# Strain along [100] under uniaxial stress and the volume per atom of SrHfO3 (Imma)

Calculations with PBEsol in VASP 6.6.1 were used to find at which strain along [100] under uniaxial stress the volume per atom of SrHfO3 (Imma) came to 13.52 Å³, within 0.01 Å³. The calculations could be set up only at the following settings: -1, -0.5, 0, +0.5 and +1 %.

The first calculation was done at −1 % and gave 13.37 Å³. The value so far was too low. Since stretching a crystal usually gives it more volume, the next run used −0.5 %, which gave 13.41 Å³. From the last two runs, a linear estimate placed the target near +0.87 %. The closest setting that could be used was +1 %, where the value was 13.52 Å³. Since this lay within the tolerance, the search was complete.

The table below gives the full list of runs described above, ordered as they were made.

\begin{tabular}{lr}
\hline
strain (\%) & volume per atom (Å³) \\
\hline
-1 & 13.37 \\
-0.5 & 13.41 \\
1 & 13.52 \\
\hline
\end{tabular}